We want to find the share of O replaced by S at which the formation energy of ZrTi3O8 (Cmmm) comes to −1.645 eV/atom, to within 0.080 eV/atom, using PBE calculations in VASP 6.6.1. The calculations can be done at 0, 25, 62.5, 75 and 100 % and at no other settings.

A first run at 62.5 % yields −1.823 eV/atom. This is too low. A single run says nothing about which way the value moves, so we tried 75 % as well and got −1.612 eV/atom. That meets the target of −1.645 eV/atom within the tolerance, which ends the search after two runs. Between the runs, an interpolation suggests that −1.645 eV/atom would be hit at about 73.0 %.